**Search for the biaxial strain in the (0001) plane at which BaPb3 (R-3m) reaches a given strain normal to the plane**

Goal: a strain normal to the plane of -1.070 % for BaPb3 (R-3m), within 0.100 %, by varying the biaxial strain in the (0001) plane. All runs use PBEsol in Quantum ESPRESSO. Each run must use one of the following settings: -1.6, -0.8, +0.8 and +1.6 %.

The search starts at +0.8 % with a result of -0.504 %.

The value is too high, and a crystal that is stretched in a plane usually gets thinner across it. The next setting is therefore +1.6 %, with a result of -1.000 %. Result at +1.6 %: -1.000 %. This meets the target, and the search ends after two runs.